Question: at which biaxial strain in its plane does the minimum direct gap of MoO3 (single layer) reach 2.54 eV, within 0.02 eV? Calculations with revPBE in ABINIT answer it. The calculations use structures relaxed beforehand with PBE. Runs are available only at -1.6, -0.8, 0, +0.8 and +1.6 %.

Starting at 0 % gives 2.78 eV. This is above the target. To find the direction, a second run is made at +1.6 %. It gives 3.01 eV. A straight line through the two latest runs meets the target at about -1.67 %. At -1.6 %, the nearest setting, the run gives 2.53 eV. This is within the tolerance. The search ends.